This section determines the strain along [001] under uniaxial stress at which the transverse strain of NbPb2BiO6 (Amm2) reaches -0.167 %, within 0.030 %, using PBE calculations in VASP 6.6.1. Calculations are available only at the settings -2, -1, +1 and +2 %.

At -2 %, the initial run gives 0.356 %. The value obtained so far is too high. Since a crystal that is stretched in one direction usually shrinks across it, the next run uses -1 %, which gives 0.170 %. By a linear estimate through the last two points, the target lies at about +0.8 %. The next run therefore uses +1 % and gives -0.155 %. The target of -0.167 % is thereby met within the tolerance, and the search ends after three runs.